For Al2GaInSe6 (Pm), I need the share of Se replaced by S that brings the volume per atom to 25.38 Å³, within 0.20 Å³. The runs use PBEsol in GPAW. I can only run the calculation at 0, 16.7, 66.7, 83.3 and 100 %.

Starting point 100 %. Result: 22.82 Å³. I started at one end of the available settings and the value was too low. Every remaining setting lies on one side. With 66.7 % the value is 23.97 Å³. Drawing a straight line through the last two results, I expect the target at about 26 %. At 16.7 %, the nearest setting, the result is 25.29 Å³. This is close enough to 25.38 Å³. The search ends after three runs.